## Screening of crystals that contain sulfur by minimum direct gap

Sought: a crystal among 13 crystals that contain sulfur whose minimum direct gap is 2.8 eV, within 0.1 eV. The minimum direct gap is obtained with PBEsol in VASP, for one candidate at a time. For each candidate, the formation energy had already been calculated. These values are collected in the table below.

```
candidate   structure  formation energy (eV/atom)
TiZnCu2S4      Pmn2_1                       -0.76
Cd7HgS8            Cm                       -0.56
Zn7SeS6          Imm2                       -0.79
MgZn2S3         P-3m1                       -0.85
CaZrHg2S4          Pc                       -1.04
Pb6TeS5          P3m1                       -0.38
GaCd2CuS4       I-42m                       -0.59
Ba3SO2         I4/mmm                       -2.25
KLiS         P6_3/mmc                       -1.20
Pb4TeS3            Cm                       -0.36
KPH2SO3            Cm                       -1.60
MgZn5Se3S3       P3m1                       -0.83
CaZnHgS3         P3m1                       -0.88
```

A trend known from earlier results for crystals that contain sulfur was used: a higher formation energy mostly goes with a smaller minimum direct gap.

1. KPH2SO3 is calculated first. A minimum direct gap of 4.7 eV is obtained.
2. Since the value is too high, a candidate with a higher formation energy is chosen. Zn7SeS6 (-0.79 eV/atom) gives 1.8 eV.
3. A straight line through the last two results puts the target at a formation energy of about -1.07 eV/atom. Of the remaining candidates, CaZrHg2S4 comes closest (-1.04 eV/atom), and it gives 1.0 eV.
4. Contrary to the rule of thumb, CaZrHg2S4 lies further from the target. The formation energy alone therefore does not decide the result, and the search goes on. With the result too low, KLiS is taken next, as its formation energy of -1.20 eV/atom is lower. It gives 2.8 eV.

The target of 2.8 eV is matched within the tolerance by this crystal, and the search was closed after four runs.